### Which of the films with (001) faces has the wanted work function

Among 9 films with (001) faces, we look for one with a work function of 4.981 eV, to within 0.060 eV. Each candidate is calculated in turn with WC, using SIESTA 5.4.2.

The table below gives the mean nearest-neighbour distance of the candidates, as found in earlier calculations.

```
candidate      crystal structure                     film  mean nearest-neighbour distance (Å)
ZrHfAg(001)                    –  12 Å, Hf at the surface                                2.949
VO2(001)                P4_2/mnm                    5.4 Å                                1.793
AgW2(001)                   Fmmm                    6.9 Å                                2.706
CrO2(001)               P4_2/mnm                    7.2 Å                                1.777
Mg3Ni2O5(001)                  –  10 Å, Ni at the surface                                2.073
FeCo(001)                   Cmme                    7.9 Å                                2.376
MoO2(001)               P4_2/mnm                    5.4 Å                                1.901
TiAl2(001)              I4_1/amd                   12.1 Å                                2.722
Mg3Cu2O5(001)                  –  10 Å, Cu at the surface                                2.109
```

Among films with (001) faces, a larger mean nearest-neighbour distance has mostly gone with a smaller work function in earlier results. We use this to decide which candidate to try.

1. The first candidate is MoO2(001), and its work function comes out as 4.127 eV.
2. That is too low, so we turn to a crystal with a smaller mean nearest-neighbour distance: CrO2(001), whose mean nearest-neighbour distance is 1.777 Å. It gives 5.810 eV.
3. A straight line through the last two results puts the target at a mean nearest-neighbour distance of about 1.838 Å. Of the remaining candidates, VO2(001) comes nearest (1.793 Å), and it gives 4.962 eV.

This crystal satisfies the requirement, and we can stop after three runs.